The share of Co replaced by In at which the volume per atom of NaCoO2 (R-3m) reaches 10.034 Å³, within 0.200 Å³, is sought here by calculations with PET-OMat-S in UPET. The settings considered here are restricted to 0, 33.3, 66.7 and 100 %.

An initial run is made at 33.3 % and results in 10.760 Å³.

The value is too high. To determine which way the setting should be changed, a further run is performed at 66.7 %, which gives 11.882 Å³.

A straight line through the last two runs reaches the target at about 12 %. The nearest available setting, 0 %, gives 9.615 Å³.

No setting was found that meets the target. The results for 0 % and 33.3 %, which are adjacent, enclose 10.034 Å³, yet both lie outside the tolerance. The nearest value, 9.615 Å³, is obtained with 0 %, and a straight line between the two results reaches the target at roughly 12 %.